### Determination of the biaxial strain in the (001) plane at which Si2GeN4 (P2_1/m) attains a target volume per atom

The aim was to find the biaxial strain in the (001) plane for which the volume per atom of Si2GeN4 (P2_1/m) equals 11.040 Å³ to within 0.020 Å³. To this end, PBE calculations were run with VASP. No runs can be carried out except at -1.6, -0.8, 0, +0.8 and +1.6 %.

The search was started at 0 %. The result was 11.277 Å³. So far the result is too high. It is known that stretching a crystal usually gives it more volume. Accordingly, −1.6 % is chosen as the next setting, and 11.044 Å³ is obtained. This lies within the tolerance, and the search is ended.